Which of 13 crystals of space group P3m1 has a band gap of 1.29 eV, within 0.08 eV? We calculate the band gap one candidate at a time with HSE06@PBE in GPAW. We relax the crystal structures with PBEsol before these calculations. Below, we list the mean atomic mass of each candidate, available before the search.

```
candidate   mean atomic mass (u)
CaZn2O3                     36.5
Y6AlGaN8                    46.4
Zn2BeCd3S6                  55.8
Y3Al2GaN6                   39.5
ZnS                         48.7
Al4As3P                     45.5
MgZnPI                      61.9
Cd5HgS6                     79.6
AlGa3Sb4                    90.4
Hf2SiPbO8                   60.0
AlInAs2                     72.9
LaYTe3                     122.1
Al2InSb3                    89.0
```

For crystals of space group P3m1, earlier results show that the band gap mostly falls as the mean atomic mass rises, with a higher mean atomic mass giving a smaller band gap. This steers the search.

1. First we calculate Zn2BeCd3S6 and obtain 2.48 eV.
2. The last value lies above the target, so the next candidate needs a higher mean atomic mass. We choose AlGa3Sb4 (90.4 u), which gives 0.72 eV.
3. The linear estimate through the last two points is a mean atomic mass of 79.2 u. The nearest candidate still open is Cd5HgS6, with 79.6 u. The result is 1.62 eV.
4. By linear estimate from the last two results, the target lies near a mean atomic mass of 83.6 u. The closest remaining candidate, Al2InSb3 at 89.0 u, gives 1.36 eV.

This crystal is the one the search looks for, so it ends here.